Band gap of Sn2OF5 (C2/m) as a function of strain along [010] under uniaxial stress

Calculations in GPAW 26.7.0 with local orbitals with PBEsol are used here. They should find the strain along [010] under uniaxial stress at which Sn2OF5 (C2/m) reaches a band gap of 1.928 eV, within 0.005 eV. All structures come from an earlier relaxation with r2SCAN. Each run must use one of the listed settings. These are -2.4, -1.2, 0, +1.2 and +2.4 %.

The first run, at 0 %, gives 1.894 eV.
Below target. To learn which way to move, a second run is made at -2.4 %. It gives 1.945 eV.
Next comes a linear estimate. The last two runs point to about -1.6 %. At -1.2 %, the closest setting, the result is 1.919 eV.
No setting meets the tolerance. The target of 1.928 eV lies between the results for -2.4 % and -1.2 %, which are neighbours. Neither is close enough. The closest is -1.2 %, with 1.919 eV. A straight line between the two results reaches the target at about -1.6 %.